### Identifying a crystal with a chosen transverse speed of sound among crystals that contain calcium

Using PET-MAD-S 1.6 in UPET, we calculate the transverse speed of sound of 16 crystals that contain calcium in sequence until one reaches 2.74 km/s within 0.06 km/s. The table lists the volume per atom for every candidate, taken from previous calculations.

```
candidate	structure	volume per atom (Å³)
CaIF	P4/nmm	24.153
Ca3Ag3SbP2	P-62m	21.612
CaGe6N8	Imm2	13.703
CaIn2O4	spinel	14.236
CaCuAs	P4/nmm	19.407
CaHgF4	P4/mmm	13.893
CaCd2Sb2	P-3m1	28.916
Ca4Te3Se	Pm-3m	31.031
CaSn3Se4	Pm-3m	27.174
Ca2AuP	Heusler	22.535
CaZnSnSe4	Aem2	28.329
CaMgInAgSe4	I-4	29.193
Ca2AuN	R3m	20.107
CaSe	rock salt	26.246
Ca3Ag3BiP2	P-6	21.988
CaHgBi	half-Heusler	30.696
```

Earlier results for crystals that contain calcium show that a larger volume per atom mostly goes with a lower transverse speed of sound, which guides the choice of candidates.

For Ca2AuN, the first candidate, the transverse speed of sound comes out as 2.29 km/s.

This is too low, so a crystal with a smaller volume per atom follows: CaIn2O4, with 14.236 Å³. It gives 2.74 km/s.

The search concludes with this crystal, which matches the target.